### Looking for the right in-plane Young's modulus among single layers

Here we search for an in-plane Young's modulus of 53.5 N/m, within 4.0 N/m, among 8 single layers. Candidates are calculated one at a time with RPBE in GPAW.

We start from the mean nearest-neighbour distance of each candidate, which earlier calculations provide. The values are collected below.

```
candidate  mean nearest-neighbour distance (Å)
ZrSe2                                     2.72
B3P2N                                     1.61
BSb                                       2.16
Al3P2N                                    1.98
SnSe2                                     2.76
BN                                        1.46
BAs                                       1.97
BP                                        1.87
```

Earlier results for single layers show that those with a larger mean nearest-neighbour distance mostly have a lower in-plane Young's modulus. We use this to guide the choice.

1. Starting with Al3P2N, we get an in-plane Young's modulus of 68.8 N/m.
2. We need a lower result, which points to a larger mean nearest-neighbour distance. BSb, with 2.16 Å, gives 85.7 N/m.
3. The result for BSb is further off, although the rule of thumb said otherwise. This shows that the mean nearest-neighbour distance does not tell the whole story. We go on. Since we are above the target, we move to a larger mean nearest-neighbour distance and try ZrSe2, with a mean nearest-neighbour distance of 2.72 Å. This gives 59.7 N/m.
4. The result is above the target. We therefore pick a crystal with a larger mean nearest-neighbour distance, SnSe2 (2.76 Å), and get 53.1 N/m.

We are within the tolerance now, so the search stops here with this crystal after four runs.